**Adjustment of the share of Te replaced by Se to reach a chosen formation energy for NaSc2AgTe4 (P4/mmm)**

For NaSc2AgTe4 (P4/mmm), we look for the share of Te replaced by Se giving a formation energy of −1.374 eV/atom, accepting results within 0.020 eV/atom. The calculations use r2SCAN in the unnamed plane-wave code. Calculations can be carried out only at 0, 25, 50, 75 and 100 %, so any answer is restricted to these settings.

A first calculation at 50 % returns −1.168 eV/atom.

The result exceeds the target. To establish the direction, a further run is made at 100 %, returning −1.384 eV/atom.

This meets the target of −1.374 eV/atom within the tolerance, which concludes the search.